Among 10 crystals of space group I4/mmm, the one with a mean nearest-neighbour distance of 2.8671 Å, within 0.0300 Å, is sought. The mean nearest-neighbour distance is calculated for one candidate at a time with r2SCAN in VASP 6.6.1. The table below summarizes the mean atomic mass of each candidate, which does not need to be calculated.

```
candidate,mean atomic mass (u)
Ca2HgH6,31.87
BaTa2Bi2O9,75.80
SrCo2As2,71.07
InAg4Sn2Sb,113.19
Ba2HgH6,53.48
TiGa5Fe2,63.52
Sr2HgH6,42.43
ZnSn4Te5,117.82
Ba2ZrO4,61.41
NiRu2Si6,47.70
```

Among crystals of space group I4/mmm, earlier results indicate that the mean nearest-neighbour distance is mostly larger where the mean atomic mass is higher. This trend was used in selecting candidates.

Starting with NiRu2Si6, a value of 2.3810 Å is obtained. A crystal with a higher mean atomic mass is required because the result lies below the target. SrCo2As2, with a mean atomic mass of 71.07 u, is calculated next and gives 2.5031 Å. Since the value is too low, the search moves to a higher mean atomic mass. For InAg4Sn2Sb, with 113.19 u, 2.8498 Å is obtained. As this value lies within the tolerance of the target, the search among the crystals was concluded with this candidate.